**Adjusting strain along [0001] under uniaxial stress to set the volume per atom of MoN (P6_3mc)**

Calculations with PBEsol in the unnamed code were used to find the strain along [0001] under uniaxial stress at which the volume per atom of MoN (P6_3mc) came to 9.708 Å³, to within 0.006 Å³. Runs were available for -4.5, -3, -1.5 and 0 %, and only for these.

A first run was made at 0 %. It gave 9.821 Å³. −3 % was run next and gave 9.733 Å³. It lay on the side indicated by physics, since stretching a crystal usually gives it more volume and the value so far had been too high. The straight line through the last two points crossed the target at about −3.9 %. At −4.5 %, the nearest setting, the result was 9.706 Å³. The result lay within the tolerance of the target, so no further runs were made.